**Choice of strain along [010] under uniaxial stress for a set mean nearest-neighbour distance of Si5GePb2 (Cm)**

Which strain along [010] under uniaxial stress gives Si5GePb2 (Cm) a mean nearest-neighbour distance of 2.4498 Å? The tolerance is 0.0007 Å. Runs with PBEsol in VASP settle this. Only the settings -3, -2, -1 and 0 % are available for runs.

Run one is at 0 %. It gives 2.4602 Å. It is known that stretching a crystal usually moves its atoms apart. The value reached so far is too high. The next run therefore uses -2 %. Its result is 2.4503 Å. The tolerance is met. The search is complete after two runs.